# The Fermi velocity of TiS2 (CdI2 type) as a function of strain along [11-20] under uniaxial stress

The question here is which strain along [11-20] under uniaxial stress gives TiS2 (CdI2 type) a Fermi velocity of 3.180 ×10⁵ m/s, within 0.010 ×10⁵ m/s, and we settled it with PBE+D3(BJ) calculations in GPAW. The available runs are restricted to 0, +0.75, +1.5 and +2.25 %, and intermediate settings were not computed.

A first calculation at 0 % yields 3.338 ×10⁵ m/s. With the first run at an extreme setting giving too high a value, there was only one way to go, and +0.75 % was run next, giving 3.273 ×10⁵ m/s. From a straight line through the two latest points, the target should lie at about +1.82 %. The closest setting, +1.5 %, gives 3.214 ×10⁵ m/s. The last two runs, joined by a straight line, suggest roughly +1.93 %, and the nearest setting we could use, +2.25 %, yields 3.160 ×10⁵ m/s. Between the neighbouring settings +1.5 % and +2.25 % the result crosses the target of 3.180 ×10⁵ m/s, but neither lies within the tolerance, so no available setting fits. Of the two, +2.25 % comes closest with 3.160 ×10⁵ m/s, and a linear estimate puts the target at about +1.97 %.